Screening crystals of space group F-43m for a given Debye temperature

Which of 15 crystals of space group F-43m has a Debye temperature of 383.7 K, within 10.0 K? The Debye temperature is calculated with PET-OMat-S in UPET 0.3.1, one candidate at a time.

For each candidate, the mean nearest-neighbour distance is known from earlier work. The table collects these results.

```
candidate   mean nearest-neighbour distance (Å)
AlCo4W                                   2.4478
MgHfTlAg                                 3.0073
RbKLiInCl6                               2.7658
InCu4Bi                                  2.7384
Hf5SnN8                                  2.1271
MgCr4CuSe8                               2.5030
SrLiTiH6                                 1.9782
NiCuRh4S8                                2.2816
ZrTiIrMo                                 2.7862
MgSc4ZnSe8                               2.5883
ZnCr4CoO8                                2.0117
ErYZnCd                                  3.1661
TaNbW2                                   2.8092
BaLiTiH6                                 2.0201
ZnCo4CuS8                                2.2649
```

Earlier results for crystals of space group F-43m show that those with a larger mean nearest-neighbour distance mostly have a lower Debye temperature. This guides the choice of candidate. First comes InCu4Bi. Its result is 186.8 K. The value falls short of the target. A smaller mean nearest-neighbour distance is called for. Hf5SnN8 has 2.1271 Å and gives 411.2 K. The last two results define a straight line. It meets the target at a mean nearest-neighbour distance of about 2.2020 Å. ZnCo4CuS8, at 2.2649 Å, is nearest among those left. It yields 379.6 K. This is the crystal that was sought.